I searched 13 crystals of space group P-6m2 that contain carbon for one with a density of 5.4 g/cm³, allowing 0.3 g/cm³ either way. The density of each candidate came from a separate LDA calculation in GPAW 26.7.0.

For each candidate, the mean atomic mass is already known, as listed below.

```
candidate  mean atomic mass (u)
MoBC                         40
Ta4AlGeC2                   106
CrBC                         25
SiSnC2                       43
VBC                          25
ZrWC2                        75
Ti2MoSiC2                    41
NbW2CN2                      83
TaVC2                        64
Hf4AlGeC2                   105
Zr4CdSnC2                    78
Sc4CdSnC2                    54
Ti4CdSnC2                    56
```

For crystals of space group P-6m2 that contain carbon, earlier results suggest a trend: the mean atomic mass and the density tend to rise together, so those with a higher mean atomic mass mostly have a higher density. This guides which one to pick. For the first run I took Ti4CdSnC2, and the result is 6.6 g/cm³. The value is too high. Going to a lower mean atomic mass leads to SiSnC2 at 43 u, which gives 4.4 g/cm³. From a linear estimate based on the last two results, a mean atomic mass of about 49 u is needed. Among the remaining crystals Sc4CdSnC2, at 54 u, is nearest to that. It gives 5.2 g/cm³. This is close enough to the target of 5.4 g/cm³, so the search ends here, after three runs.